**Which pressure brings Sr2TiPbO6 (Amm2) to the wanted change in volume per atom?**

We calculate the change in volume per atom of Sr2TiPbO6 (Amm2) with PBE in VASP 6.6.1 at several values of the pressure, and stop when it reaches -7.94 % within 0.30 %. At present the workflow accepts just the settings 3, 6, 9 and 12 GPa.

At 12 GPa, the first calculation yields -9.59 %. At the outermost setting the first run gives a value that is too low. The remaining candidates all lie on one side, and the next run, with 9 GPa, gives -7.77 %.

The value is close enough to -7.94 %, so no further runs follow. If we interpolate between the runs, exactly -7.94 % falls at about 9.28 GPa.